Exercise: at which strain along [11-20] under uniaxial stress does the minimum direct gap of ZnGeO3 (R3c) reach 1.673 eV, within 0.002 eV? Calculations with PBEsol in the unnamed code answer this. Runs are possible only at -2, -1, 0, +1 and +2 %.

Start at 0 %: the result is 1.665 eV.
Too low. A single run does not tell the direction, so we try -1 % as well and get 1.674 eV.
The result meets the target 1.673 eV within the tolerance, so no further run is needed.